Search among 16 crystals that contain carbon for a density of states near the Fermi level of 0.694 states/eV per atom, within 0.020 states/eV per atom. Method: LDA in Quantum ESPRESSO, one candidate per run. Before these calculations, all structures had been relaxed with rev-vdW-DF2.

The mean atomic mass of each candidate is already known:

```
candidate          mean atomic mass (u)
GePb5C4 (R3m)                    115.67
Ge2PbC3 (P3m1)                    64.75
Tl2HgC2 (P-3m1)                  126.67
GeSn4C3 (R3m)                     72.94
Si4Ge2SnC3 (R3m)                  41.23
Si3Sn2Pb2C3 (R3m)                 77.21
Si3C2 (Imm2)                      21.66
GePb4C3 (R3m)                    117.18
GePb2C (P-6m2)                   124.76
Tl2PbC2 (P-3m1)                  128.00
Si4GeC3 (R3m)                     27.63
Si2SnC (R3m)                      46.72
Si5GeC4 (R3m)                     26.11
Si2SnPbC2 (P3m1)                  67.68
GaCI (P-3m1)                      69.54
SiSnPbC (P3m1)                    91.50
```

Among crystals that contain carbon, a higher mean atomic mass mostly goes with a higher density of states near the Fermi level, according to earlier results. The search uses this.

Candidate 1, Tl2HgC2: density of states near the Fermi level 0.540 states/eV per atom.

That is too low. Next comes a crystal with a higher mean atomic mass: Tl2PbC2, at 128.00 u. It gives 0.696 states/eV per atom.

This crystal satisfies the search for 0.694 states/eV per atom. Total: two runs.